### Dependence of the in-plane stress of Ta5NbSb2 (P-4m2) on biaxial strain in the (001) plane

For Ta5NbSb2 (P-4m2), the biaxial strain in the (001) plane was sought at which the in-plane stress equalled -9.2 GPa to within 0.9 GPa. The in-plane stress was calculated with r2SCAN using GPAW 26.7.0. Runs were possible only at the following settings: -2, -1, +1 and +2 %.

The initial setting was -1 %, for which -4.4 GPa was obtained.

The current value was too high, and because more stretching needs more tensile stress, the search turned to the side this implied. At -2 % the result was -9.2 GPa.

This value satisfied the tolerance set for the target, and the search finished after two runs in total.